At which biaxial strain in the (100) plane does the volume per atom of Ga2In3As5 (I-4m2) come to 25.43 Å³, within 0.02 Å³? We answer this with GFN1-xTB runs in tblite 0.8.0. The setup allows runs at -1.5, -1, -0.5 and 0 % and at no other settings.

Starting point 0 %. Result: 25.70 Å³.

The current value is too high. Because stretching a crystal usually gives it more volume, the search continues with −1 % and gets 25.44 Å³. This is within the tolerance, so the search stops here.